# Biaxial strain in the (001) plane and the mean nearest-neighbour distance of Nb (bcc): locating a target value

We want the mean nearest-neighbour distance of Nb (bcc) to be 2.8772 Å, within 0.0010 Å. The question is which biaxial strain in the (001) plane gives this. Calculations with PBE in ABINIT answer it. Only the following settings can be computed: -1, 0, +1 and +2 %.

The first setting is +2 %. The value there is 2.8846 Å. The value so far is too high. We know that stretching a crystal usually moves its atoms apart. So the next setting is 0 %, on the side this points to. It gives 2.8679 Å. The last two runs define a straight line. On it, the target lies at roughly +1.1 %. The closest setting we can use is +1 %, which gives 2.8766 Å. The result lies within the tolerance. We are done after three runs.